For AlGa2As3 (P3m1), the biaxial strain in the (0001) plane is adjusted until the minimum direct gap comes to 0.93 eV, within 0.01 eV. The minimum direct gap is calculated with RPBE+D3(BJ) in PySCF. The structures used here come from an earlier relaxation with PBEsol. Runs are available only at -2.25, -1.5, -0.75 and 0 %.

Run one is at 0 % and gives 0.81 eV. The starting setting was the most extreme one available. Its value fell short of the target. Settings on the far side do not exist, so the search moved the other way. With -0.75 %, the value is 0.88 eV.

From a straight line through the last two runs, the target lies at about -1.29 %. At -1.5 %, the nearest setting, the result is 0.93 eV. No further runs are needed. The tolerance is met.